Among 13 crystals that contain boron, I'm looking for one whose effective hole mass comes to 0.40 mₑ, within 0.06 mₑ. Method: PBEsol in Quantum ESPRESSO 7.5, one candidate per run. The table lists the band gap of each candidate, known from previous calculations.

\begin{tabular}{lr}
\hline
candidate & band gap (eV) \\
\hline
AlGa2B3N6 (Cm) & 2.9 \\
Al2BAsP2 (I-4m2) & 0.6 \\
InB4Sb4P (I-4) & 0.7 \\
Al3B3P2N4 (Cm) & 1.1 \\
VBe2BO6 (R3) & 3.0 \\
InTlB2O6 (R-3) & 1.6 \\
GaBP2 (R3m) & 0.3 \\
MgHfB2O6 (R-3) & 5.0 \\
Al2GaB5N8 (Pm) & 3.9 \\
ScBSe3 (R-3c) & 0.8 \\
Al3BAs2P2 (Fmm2) & 0.8 \\
NaCdBO3 (C2/c) & 2.0 \\
Ga2B2PN3 (P3m1) & 0.8 \\
\hline
\end{tabular}

The choice leans on earlier results for crystals that contain boron, where a larger band gap has mostly meant a larger effective hole mass.

1. Al2BAsP2 goes first and comes out at 0.29 mₑ.
2. Too low. Going to a larger band gap, I picked ScBSe3 (0.8 eV), which gives 0.38 mₑ.

That is the one. Finished after two runs.